We want the thickness of a film with (110) faces at which Co (fcc) has a mean nearest-neighbour distance of 2.3848 Å, within 0.0010 Å. The calculations for this are done with SevenNet-l3i5 in SevenNet. The available settings are 3.7, 5, 6.2 and 7.5 Å, and runs can only be done at these values.

Our first run is at 6.2 Å. It gives 2.3819 Å. That is too low, and one run alone does not tell us which way to go, so we make a second run at 3.7 Å. It gives 2.3035 Å. The last step went the wrong way, so the next run is at 7.5 Å, on the other side. It gives 2.3855 Å. We have hit the target of 2.3848 Å closely enough, so no more runs are needed. In total the search took three runs.